**A search among films with (11-20) faces for a given surface energy**

Calculations with SevenNet-l3i5 in SevenNet 0.13.0 are made one candidate at a time to find which of 8 films with (11-20) faces has a surface energy of 0.32 J/m², within 0.06 J/m². The table lists the mean nearest-neighbour distance of the candidates, as obtained in earlier calculations.

| candidate | crystal structure | film | mean nearest-neighbour distance (Å) |
|---|---|---|---|
| Fe2TeSe(11-20) | P-6m2 | 6.0 Å | 2.319 |
| BP(11-20) | R-3m | 8.1 Å | 1.830 |
| AlGa2N3(11-20) | P3m1 | 4.8 Å | 1.867 |
| ZrB2(11-20) | P6/mmm | 6.3 Å | 1.993 |
| LiSbO3(11-20) | R-3 | 5.2 Å | 1.967 |
| MgHgTeSe(11-20) | R3m | 4.4 Å | 2.619 |
| SrZnAlSi2(11-20) | P3m1 | 4.2 Å | 2.595 |
| CoIrSi4(11-20) | R-3m | 3.9 Å | 2.279 |

As a guide, earlier data on films with (11-20) faces show that the surface energy is mostly lower for those whose mean nearest-neighbour distance is larger.

For LiSbO3(11-20), the first candidate, the surface energy comes out as 0.91 J/m². The value lies above the target, so Fe2TeSe(11-20), whose mean nearest-neighbour distance is larger at 2.319 Å, is calculated next. It gives 0.84 J/m². Too high. Moving to a larger mean nearest-neighbour distance, the next candidate is SrZnAlSi2(11-20) (2.595 Å), with a result of 0.81 J/m². Since the value exceeds the target, a crystal with a larger mean nearest-neighbour distance is chosen next. This is MgHgTeSe(11-20), at 2.619 Å, which gives 0.16 J/m². Outcome of the screening: no match. Expected range of mean nearest-neighbour distance, from the results and the search rule: 2.595 Å to 2.619 Å. Untried candidates in that range: none. Closest computed value: 0.16 J/m², for MgHgTeSe(11-20).